We want to find the share of Te replaced by Se at which Te (P3_121) has a density of 4.99 g/cm³, within 0.06 g/cm³. To find it, we use calculations with r2SCAN+D3(BJ), carried out in the unnamed plane-wave code. Calculations are available only at the following settings: 0, 33.3, 50, 91.7 and 100 %.

A first run at 33.3 % yields 5.88 g/cm³. Too high, then. One result alone does not show the direction, so the next run is at 50 %. The result is 5.53 g/cm³.

From a straight line through the two most recent results, the target lies at about 75.8 %. So the next run is at 91.7 %, the nearest available setting. It gives 4.98 g/cm³. That is close enough to 4.99 g/cm³, and the search stops after three runs.